Crystals of three elements: selection by maximum atomic spin moment

The maximum atomic spin moment of 17 crystals of three elements is calculated one by one with PBE+U (VASP) until one reaches 4.4 μB within 0.2 μB.

From earlier calculations, volume per atom is already available for each candidate:

| candidate | structure | volume per atom (Å³) |
|---|---|---|
| Mn7PbO12 | Im-3 | 10.79 |
| Gd2NiAs2 | P6_3/mmc | 21.52 |
| Mn2Ag2F7 | Imma | 14.67 |
| CdCo3O4 | R-3c | 11.58 |
| BeNi2O4 | spinel | 8.80 |
| Eu6Zn23Sb | Fm-3m | 20.08 |
| V4O3F9 | C2 | 13.78 |
| TlNi2F6 | P4_2/mnm | 13.84 |
| EuNi3Ge2 | P6/mmm | 15.88 |
| GdAl4Ni | Cmcm | 17.51 |
| SrVF7 | P2_1/m | 13.07 |
| Co2Te3O8 | C2/c | 15.17 |
| CoCu2F6 | P-3m1 | 12.17 |
| Eu2Mo3Si4 | P2_1/c | 17.69 |
| GdFe6Ge6 | Cmcm | 14.35 |
| Mn5NiO8 | P1 | 11.41 |
| Gd2Pd7Si3 | P6/mmm | 17.59 |

Guide for the search: in earlier results for crystals of three elements, maximum atomic spin moment mostly rises with volume per atom, a larger volume per atom going with a larger maximum atomic spin moment.

SrVF7 first. Result 0.0 μB. This is too low, so the next candidate has a larger volume per atom: Eu6Zn23Sb, with 20.08 Å³. It gives 6.7 μB. Linear estimate: volume per atom about 17.67 Å³. Closest remaining candidate Eu2Mo3Si4 (17.69 Å³): 6.6 μB. Above target. The next candidate, Mn2Ag2F7, has a smaller volume per atom of 14.67 Å³ and returns 4.6 μB. Accepted as the crystal looked for. Total: four runs.